**Finding the strain along [111] under uniaxial stress that gives SiC (rock salt) a wanted density**

Our aim is to tune the strain along [111] under uniaxial stress until the density of SiC (rock salt) equals 3.983 g/cm³ within 0.007 g/cm³, with every step computed using PBEsol in SIESTA 5.4.2. In answering it, we can draw only on calculations at 0, +1.2, +2.4 and +3.6 %, the settings at which runs are possible.

The first run, at 0 %, gives 4.024 g/cm³. The result up to this point is too high. It is known that stretching a crystal usually lowers its density, so the setting has to be shifted accordingly, and with +2.4 % the calculation gives 3.932 g/cm³. From the last two points, a straight line hits the target at about +1.1 %. Running at +1.2 %, as close as the settings allow, yields 3.979 g/cm³. This meets the target of 3.983 g/cm³ within the tolerance, and so the search is finished.

The runs described above are gathered in the table that follows, arranged in the order in which they were performed.

| strain (%) | density (g/cm³) |
|---|---|
| 0 | 4.024 |
| 2.4 | 3.932 |
| 1.2 | 3.979 |